Lattice parameter c of Mg2Zn5O7 (R3m) as a function of pressure

At what pressure does the lattice parameter c of Mg2Zn5O7 (R3m) come to 54.79 Å, within 0.08 Å? Calculations with r2SCAN in VASP answer this. The computed data cover only the settings 0, 4, 8, 12 and 16 GPa.

Run one, at 16 GPa, gives 53.57 Å. The value so far is too low. Since pressure usually shortens the lattice parameters, the next run uses 12 GPa, which gives 53.93 Å. A straight line through the last two runs reaches the target at about 2.4 GPa, and the nearest available setting, 4 GPa, gives 54.74 Å. As this lies within the tolerance, no further runs are needed. The search took three runs.